## Density of YB2 (P6/mmm) as a function of biaxial strain in the (0001) plane

For YB2 (P6/mmm), the density is to be brought to 5.27 g/cm³, within 0.01 g/cm³, by choice of biaxial strain in the (0001) plane. Each run is a calculation with PBEsol in the unnamed plane-wave code. The set of settings for which results can be obtained is limited to -3.6, -2.4, -1.2 and 0 %.

At 0 %, the first run yields 5.17 g/cm³. With the value too low, the next setting is chosen on the side indicated by physics: stretching a crystal usually lowers its density. This gives -1.2 %, with the result 5.27 g/cm³. The result lies within the tolerance, and the search stops here, after two runs.